We look for the share of P replaced by As that brings the mean nearest-neighbour distance of AlInP2 (P-4m2) to 2.4295 Å, with a tolerance of 0.0040 Å, using PBEsol calculations in VASP. Calculations can only be run at the following settings: 0, 25, 50, 75 and 100 %.

The first calculation is made at 0 % and gives 2.4204 Å.

At the extreme setting the value is too low. With no setting further out to try, the search has to continue on the opposite side, and 50 % is the next candidate. Its result is 2.4513 Å.

A linear estimate from the last two runs puts the target at about 15 %. The nearest setting we can use is 25 %, giving 2.4311 Å.

That is within the tolerance, so the search finishes after three runs.